This entry records the search for the strain along [1-100] under uniaxial stress at which the density of AlGa2AsP2 (P3m1) reaches 3.95 g/cm³, within 0.01 g/cm³. Each run is a PBEsol calculation performed in VASP 6.6.1. Calculations are available only at the following settings: -2, -1, 0, +1 and +2 %.

A first calculation at 0 % returns 3.99 g/cm³.

So far the result is too high. It is known that stretching a crystal usually lowers its density. The search therefore moves to +1 %, which yields 3.97 g/cm³.

Linear estimation from the two latest results suggests a setting of about +2.0 %. The nearest one available, +2 %, returns 3.95 g/cm³.

The result is within the tolerance, so no further run is needed. In total, three runs were made.